The aim was to find which of 10 crystals that contain sulfur had a band gap of 1.0 eV, within 0.1 eV. The band gap was calculated for one candidate at a time with PBEsol+D3(BJ) in SIESTA. The mean atomic mass was available for all candidates before the search and is shown in the following table.

```
candidate      structure  mean atomic mass (u)
CdHg2S3               Cm                 101.6
GaCuTeS              R3m                  73.2
Na2MgS2            P-4m2                  26.9
CsAg3S2             C2/m                  86.8
Na4Mg2SeS3          Fmm2                  31.6
Zn6Cd2SeS7            Cm                  57.5
Al4Se3S             P3m1                  47.1
Ca8Bi4SO            Cmmm                  86.0
Cd2SeS              P3m1                  84.0
Na2S        antifluorite                  26.0
```

The choice of the next candidate was guided by earlier results for crystals that contain sulfur: in these, a higher mean atomic mass was mostly found together with a smaller band gap. First, Cd2SeS was calculated, giving 0.7 eV. Since the value was too low, GaCuTeS was calculated next, as its mean atomic mass of 73.2 u was lower. The result was 0.1 eV. GaCuTeS did not follow the rule of thumb, and its result lay further from the target. The mean atomic mass was thus not all that counted, and the search went on. Being too low, this pointed to a crystal with a lower mean atomic mass. The choice was Al4Se3S, with 47.1 u, and it gave 1.0 eV. This crystal met the target of 1.0 eV and was therefore the one sought.